# Finding the strain along [11-20] under uniaxial stress that gives Zn4CdSeS4 (R3m) a chosen volume per atom

The task is to find the strain along [11-20] under uniaxial stress at which the volume per atom of Zn4CdSeS4 (R3m) reaches 20.822 Å³, within 0.020 Å³. Calculations with PBEsol in VASP answer it. Settings are fixed in advance. They are -3.6, -2.4, -1.2 and 0 %, and runs are possible at these only.

The opening run uses -2.4 %. It yields 20.714 Å³. The value so far is too low. It is known that stretching a crystal usually gives it more volume. The next setting is therefore 0 %. It gives 20.915 Å³. The last two runs suggest, on a straight line, a setting of about -1.1 %. The nearest available one is -1.2 %. At -1.2 %, the value is 20.816 Å³. The target is met. The search ends here, after three runs.